For Cs2NaInI6 (P4/mmm), the pressure that gives a mean nearest-neighbour distance of 3.09 Å, within 0.01 Å, is sought here with PET-MAD-S 1.6 in UPET. Calculations can be carried out only at the following settings: 0, 0.5, 1 and 1.5 GPa.

The first run, at 0 GPa, gives 3.15 Å. Because pressure usually brings the atoms closer together, a value that is too high indicates which side to search next. The choice is 0.5 GPa, giving 3.13 Å. Next, a linear estimate through the last two runs gives about 1.50 GPa, so the run is made at 1.5 GPa, the nearest available. It gives 3.09 Å. This meets the target of 3.09 Å within the tolerance, and no further runs are needed after three runs.